Finding the pressure at which Mn2Ga5 (P4/mbm) reaches a target volume per atom

Using PBEsol in GPAW, I look for the pressure at which Mn2Ga5 (P4/mbm) reaches a volume per atom of 13.74 Å³, within 0.06 Å³. The settings I can compute are limited to 0, 3, 6 and 12 GPa.

Starting at 0 GPa, I get 14.35 Å³. The value so far is too high. Since pressure lowers the volume per atom, I moved to 6 GPa, which gives 13.72 Å³.

It matches the target of 13.74 Å³ within the tolerance. Search complete. By interpolation, the setting for exactly 13.74 Å³ is about 5.81 GPa.